We have 10 crystals of space group R3m and want one with a minimum direct gap of 2.371 eV, give or take 0.040 eV. The minimum direct gap is calculated with mBJ, using VASP 6.6.1, for one crystal at a time. The crystal structures were relaxed beforehand with a different method, PBE.

We do know one thing in advance: the mean atomic mass of each candidate, listed below.

```
candidate   mean atomic mass (u)
TiGe2N4                       36
YSc2AlN4                      33
Si3Sn                         51
Zn5Cd2O7                      47
Zn5Cd2SeS6                    59
InAlN2                        42
YSc2InN4                      44
ZrGe2N4                       42
YSc2GaN4                      38
Mg4Zn3O7                      29
```

We can use what is known about crystals of space group R3m. In earlier results, those with a higher mean atomic mass mostly had a smaller minimum direct gap, and we choose the next candidate accordingly.

The first candidate is Si3Sn, and its minimum direct gap comes out as 0.823 eV.

We fell short, so next comes TiGe2N4, whose mean atomic mass of 36 u is lower. Its result is 2.343 eV.

This result agrees with 2.371 eV within the tolerance, and the search ends with this crystal after two runs.